### Pressure as a route to a target minimum direct gap in MgZnO2 (P-4m2)

The aim is to find the pressure at which MgZnO2 (P-4m2) has a minimum direct gap of 2.60 eV, within 0.01 eV. Each run is an rSCAN calculation in Quantum ESPRESSO. Before these calculations, the structures had been relaxed with PBEsol. The search is limited to the settings 0, 4, 8 and 12 GPa, since runs are possible there and nowhere else.

The first run, at 0 GPa, gives 2.51 eV.

The result of the first run, taken at an end of the available settings, is too low. This leaves the settings on one side only. With 4 GPa, the calculation gives 2.60 eV.

This is within the tolerance, and the search ends after two runs.